At which isotropic strain the width of the top valence band of ZnO (wurtzite) reaches 1.73 eV, within 0.01 eV, is determined below by a series of PBE calculations in the unnamed plane-wave code. The available runs are restricted to the settings -1.02, -0.28, 0 and +1.2 %.

The first run, at -1.02 %, gives 1.78 eV. Because the initial run was made at the extreme setting and its value was too high, the search could continue in one direction only. At -0.28 % the value is 1.73 eV. The result agrees with the target of 1.73 eV within the tolerance, so no further run is needed.